# A target density among crystals of space group Pna2_1

Among 10 crystals of space group Pna2_1, which has a density of 4.00 g/cm³? We accept a deviation of 0.08 g/cm³. The density comes from PBE calculations in VASP 6.6.1, one candidate at a time.

The table gives the known mean atomic mass of each candidate.

\begin{tabular}{lr}
\hline
candidate & mean atomic mass (u) \\
\hline
CdP2 & 58 \\
Li3CuF6 & 20 \\
MgGeN2 & 31 \\
LaTiTaO6 & 52 \\
CO2 & 15 \\
NaAlO2 & 20 \\
ScInN2 & 47 \\
MgSiSb2 & 74 \\
LiInS2 & 46 \\
BeSiN2 & 16 \\
\hline
\end{tabular}

Among crystals of space group Pna2_1, those with a higher mean atomic mass mostly have a higher density, according to earlier results. The search follows this.

The first candidate is LiInS2. Its density comes out as 3.30 g/cm³. This lies below the target. We move to a higher mean atomic mass and pick CdP2 (58 u). It gives 4.03 g/cm³. This crystal fits. No further candidate is needed.